For SiGe3Sn4 (P3m1), we vary the biaxial strain in the (0001) plane until the density matches 5.45 g/cm³ within 0.02 g/cm³. All runs use PBEsol in GPAW. The available settings are limited to -1.5, 0, +1.5 and +3 %.

The first run, at +3 %, gives 5.10 g/cm³. The current value is too low. Since stretching a crystal usually lowers its density, the next run uses 0 % and gives 5.33 g/cm³. A linear estimate from the last two runs places the target near −1.6 %. We run the closest available setting, −1.5 %, and obtain 5.45 g/cm³. The result meets the target of 5.45 g/cm³ within the tolerance, so the search stops after three runs.